For Sn2TeS (Cm) I looked for the strain along [100] under uniaxial stress that gives a volume per atom of 26.84 Å³, accepting a deviation of up to 0.01 Å³. The calculations were done with PBEsol in VASP. I can run the calculation at -3, -2, -1 and 0 % and at no other setting.

At 0 % the result is 27.11 Å³.

Status: the value is too high. From physics, stretching a crystal usually gives it more volume. I therefore ran -2 % next, which returned 26.93 Å³.

A straight line through the last two runs reaches the target at about -3.0 %. The nearest available setting is -3 %, which gives 26.84 Å³.

That meets the target within tolerance. I ended the search after three runs.